**Screening crystals with the fluorite structure for a target lattice parameter a**

Which of 12 crystals with the fluorite structure has a lattice parameter a of 6.6013 Å, to within 0.0600 Å? To answer this, the lattice parameter a is calculated for one candidate at a time, with MACE-MPA-0 in MACE 0.3.16.

The candidates, with their known mean atomic mass, are listed in the following table.

```
candidate  mean atomic mass (u)
HfH2                      60.17
CoGe2                     68.06
TaSi2                     79.04
HfBr2                    112.77
BaO2                      56.44
RuSi2                     52.41
AuSb2                    146.83
BiO2                      80.33
AuO2                      76.32
NiMo2                     83.53
CoCu2                     62.01
HfS2                      80.87
```

Within crystals with the fluorite structure, earlier calculations suggest that a higher mean atomic mass usually comes with a larger lattice parameter a. That tendency guides which candidate is tried next. The first candidate is TaSi2, whose lattice parameter a comes out as 6.0700 Å. Since the value falls short of the target, the next candidate should have a higher mean atomic mass. This is HfBr2, at 112.77 u, which yields 6.6166 Å. Since this agrees with 6.6013 Å, the crystal sought has been found, after two runs.